At which strain along [1-100] under uniaxial stress does the transverse strain of Si (P6_3/mmc) come to -0.188 %, within a tolerance of 0.020 %? This is established through calculations with LDA using CP2K. The set of permitted settings comprises -1, -0.5, +0.5 and +1 % and nothing beyond these.

The search begins at -0.5 %, where the result is 0.096 %.

The result so far is too high. The relation that a crystal that is stretched in one direction usually shrinks across it determines the side on which the search continues, and the calculation at +0.5 % yields -0.094 %.

According to a linear estimate from the last two runs, the target lies at about +0.99 %. The calculation is carried out at +1 %, the nearest available setting, and produces -0.186 %.

The target is thereby reached within the tolerance, and the search closes after three runs.

All of the runs are collected below, in the sequence in which they were made.

| strain (%) | transverse strain (%) |
|---|---|
| -0.5 | 0.096 |
| 0.5 | -0.094 |
| 1 | -0.186 |